Among 12 crystals of space group P2_1, we look for one whose formation energy is -0.5736 eV/atom, to within 0.0200 eV/atom. Each candidate is calculated separately with SevenNet-l3i5, using SevenNet 0.13.0. The table below lists the mean atomic mass of each candidate, which is already known.

```json
[
  {"candidate": "Ni2AsPS2", "mean atomic mass (u)": 47.90},
  {"candidate": "NiRuSiGe", "mean atomic mass (u)": 65.12},
  {"candidate": "Ni2SbPS2", "mean atomic mass (u)": 55.71},
  {"candidate": "CoIrSi2", "mean atomic mass (u)": 76.83},
  {"candidate": "Al2NiRu", "mean atomic mass (u)": 53.43},
  {"candidate": "MnReGe2", "mean atomic mass (u)": 96.60},
  {"candidate": "FeCoGe2", "mean atomic mass (u)": 65.01},
  {"candidate": "Co4Si3Ge", "mean atomic mass (u)": 49.08},
  {"candidate": "FeCoSi2", "mean atomic mass (u)": 42.74},
  {"candidate": "Ir2SiGe", "mean atomic mass (u)": 121.29},
  {"candidate": "SnSiO4", "mean atomic mass (u)": 35.13},
  {"candidate": "FeCoSn2", "mean atomic mass (u)": 88.05}
]
```

To choose among the candidates, we use a trend seen in earlier results for crystals of space group P2_1: those with a higher mean atomic mass mostly show a higher formation energy.

For FeCoGe2, the first crystal we calculate, the formation energy is -0.1844 eV/atom. This is too high, so we turn to a crystal with a lower mean atomic mass: Ni2AsPS2, whose mean atomic mass is 47.90 u. It gives -0.3649 eV/atom. Since the value is too high, the next candidate should have a lower mean atomic mass. We take SnSiO4, with 35.13 u, which gives -2.0394 eV/atom. That lies below the target, so we look for a higher mean atomic mass. The choice is FeCoSi2, whose mean atomic mass is 42.74 u, and the result is -0.5933 eV/atom. With this, the target of -0.5736 eV/atom is met, and the search among the crystals ends.